**Searching among crystals that contain aluminium for a wanted Debye temperature**

The task is to find, among 13 crystals that contain aluminium, one whose Debye temperature is 589 K, within 20 K. Candidates are calculated one after another with SevenNet-0 in SevenNet. The mean atomic mass of each candidate is already known and listed below:

```
candidate     structure  mean atomic mass (u)
Al5CoCuIrRu2         Pm                  65.2
AlInSbAs           P3m1                  84.6
LaY2AlO6         Cmc2_1                  44.0
Al4SnO8            C2/m                  27.3
Al2Co5             R-3m                  49.8
YAlO3               R32                  32.8
ZrNb2Mn8Al         P3m1                  62.0
Al3CuAg            P3m1                  50.5
Mg2AlGaIn2O8         Pm                  35.9
ZrHf3Al12          Amm2                  59.4
TaAl4C4           P-3m1                  37.4
Al3InSn2O8           Cm                  40.1
Sc3Al2InN6           Cm                  32.3
```

Among crystals that contain aluminium, a higher mean atomic mass has mostly gone with a lower Debye temperature in earlier results, and this guides which candidate we try. We start with ZrNb2Mn8Al. Its Debye temperature comes out as 276 K. The result is below the target, which points to a crystal with a lower mean atomic mass. For Sc3Al2InN6, with a mean atomic mass of 32.3 u, the value obtained is 708 K. A linear estimate based on the last two results gives a mean atomic mass of about 40.5 u. The closest remaining candidate, Al3InSn2O8 with 40.1 u, gives 346 K. The linear estimate from the last two results points to a mean atomic mass near 34.9 u. The nearest remaining crystal is Mg2AlGaIn2O8 (35.9 u), which gives 485 K. From the last two results, a linear estimate places the target at a mean atomic mass of about 32.8 u. Among the candidates left, YAlO3 with 32.8 u is nearest. It gives 583 K. The value is within the tolerance, so the search ends with this crystal after five runs.